# Si6GeSn2C7 (P3m1): the biaxial strain in the (0001) plane required for a given volume per atom

The question was at which biaxial strain in the (0001) plane the volume per atom of Si6GeSn2C7 (P3m1) reaches 13.18 Å³, within 0.02 Å³. It was answered by calculations with PBE in GPAW. No runs can be made at settings other than 0, +0.8, +1.6 and +2.4 %.

First, a run at 0 % was made, giving 13.02 Å³.

So far the value is too low. The next setting, +1.6 %, was picked on the side indicated by the fact that stretching a crystal usually gives it more volume, and it gave 13.34 Å³.

By a linear estimate through the last two runs, about +0.80 % would be needed. At +0.8 %, the nearest setting available, 13.18 Å³ was obtained.

At +0.8 %, the value of 13.18 Å³ meets the target. The search took three runs.